Among 9 crystals that contain fluorine, we look for one whose minimum direct gap comes to 1.226 eV within 0.080 eV, calculating the minimum direct gap with PBE in SIESTA 5.4.2 for one candidate after another. Before these calculations were made, the structures had been relaxed with a different method, PBEsol.

For guidance we have the mean atomic mass of each candidate, which is known in advance and given in the following table.

```
candidate         mean atomic mass (u)
BaCdBiF (P4/nmm)                119.43
Cs2PdF6 (Fm-3m)                  54.03
Mg3ZnF8 (Cmmm)                   24.19
BaCdPF (P4/nmm)                  74.93
LiAlPF (P6_3mc)                  20.97
BaCdAsF (P4/nmm)                 85.92
Sc4N3F3 (C2)                     27.88
BaCdSbF (P4/nmm)                 97.62
NiF2 (rutile)                    32.23
```

Earlier results for crystals that contain fluorine show that those with a higher mean atomic mass mostly have a smaller minimum direct gap. This guides the choice among the candidates.

1. We begin with BaCdAsF, for which the calculation gives 1.099 eV.
2. Since the result falls short of the target, we turn to a lower mean atomic mass and take BaCdPF, with 74.93 u, which gives 1.197 eV.

With this value inside the tolerance, the crystal in question has been found.